Adjustment of the thickness of a film with (001) faces to reach a chosen surface energy for Mg2ZnO3 (Immm)

The aim here is to find the thickness of a film with (001) faces at which Mg2ZnO3 (Immm) has a surface energy of 1.985 J/m², within 0.004 J/m², using SevenNet-0 calculations in SevenNet. No intermediate settings are available, as runs are limited to 4.5, 9.1, 13.6 and 18.1 Å.

At 18.1 Å, the initial run yields 1.969 J/m². With the first run at the limit of the range giving too low a value, the remaining settings all lie on one side of it. Of these, 13.6 Å is taken next. The result is 1.983 J/m². This meets the target of 1.985 J/m² within the tolerance, which concludes the search.